Tuning the density of AlGaAu (half-Heusler) by varying the biaxial strain in the (001) plane

Runs with WC in SIESTA were used to locate the biaxial strain in the (001) plane at which the density of AlGaAu (half-Heusler) equals 8.65 g/cm³ to within 0.01 g/cm³. Only 0, +1.5, +3 and +4.5 % are available as settings for the runs.

A first calculation at 0 % returns 8.73 g/cm³.

So far the value is too high. The next setting follows from the fact that stretching a crystal usually lowers its density, which points to +3 %. Its result is 8.56 g/cm³.

Linearly, the last two runs point to about +1.4 %. The nearest setting is +1.5 %, and the calculation there gives 8.65 g/cm³.

The value is acceptably close to 8.65 g/cm³, so no further runs are needed.